The task is to find, among 13 crystals that contain germanium, a crystal whose density is 8.3 g/cm³ to within 0.2 g/cm³. Each candidate is calculated in turn with MACE-MPA-0, using MACE.

We can use the mean atomic mass, which is already known for all candidates, and which the table below lists.

```
candidate              mean atomic mass (u)
ZrGe3O8 (Pmmm)                        36.43
Si3Ge4Sn (P-43m)                      61.69
NiSiGe (half-Heusler)                 53.14
NiPdSiGe (Pmm2)                       66.46
TiGe3N4O2 (P1)                        35.38
Si4GeSnC2 (I-4)                       40.96
ScTaGe4 (F222)                        86.07
TaVSi3Ge (P4mm)                       64.80
TiTaVGe3 (Imm2)                       82.94
SiGe (Pmm2)                           50.36
HfMoGe (I4mm)                        115.69
ZnCu2GeSe4 (I-4)                      72.62
GeSiC2 (P-4m2)                        31.18
```

We can guide the search with a trend seen in earlier results for crystals that contain germanium: where the mean atomic mass is higher, the density is mostly higher as well.

Our first choice is HfMoGe. Its density is 11.0 g/cm³.

The result lies above the target. Following the rule of thumb, we pick a crystal whose mean atomic mass is lower, namely ScTaGe4 (86.07 u), and obtain 8.5 g/cm³.

This is the crystal we wanted, found after two runs.